Calculations with PBEsol in VASP 6.6.1 are used to find at which biaxial strain in the (100) plane the static permittivity of BaO2 (I4/mmm) equals 15.4, within 0.1. Calculations are available only at -1.6, -0.8, 0, +0.8 and +1.6 %.

The search begins at 0 %, which gives 15.9.

The value is too high, and a single run does not tell which direction to take, so a second run follows at -1.6 %, giving 15.1.

On a straight line through the last two runs, the target falls at roughly -1.00 %. The next run is therefore at -0.8 %, which gives 15.4.

Since the value is now within the tolerance, no further runs are needed. The search took three runs in all.